We look for the biaxial strain in the (001) plane at which CsRbSiI5Br (Imm2) has a band gap of 0.543 eV, within 0.006 eV. The runs use r2SCAN in GPAW. The available settings are 0, +0.8, +1.6 and +2.4 %. No other settings can be run.

We start at +0.8 %. The result is 0.604 eV.
That is too high. We need a second point to see the trend and choose +2.4 %. The result is 0.663 eV.
Wrong direction. We switch to the other side, at 0 %, and obtain 0.539 eV.
The value is close enough. The search ends after three runs.